The question is at which pressure the minimum direct gap of Sc2AlInN4 (Pmmm) reaches 0.73 eV, within 0.01 eV. I answered it with PBEsol calculations in VASP. The choice is limited to 0, 5, 10, 15 and 20 GPa, so any answer has to be one of those.

A first calculation at 0 GPa comes out at 0.78 eV.

Too high on the first try, and that try was already at one end of the range. So the remaining candidates all lie on one side, and the next run uses 10 GPa, giving 0.72 eV. That meets the target within the tolerance, and the search ends here.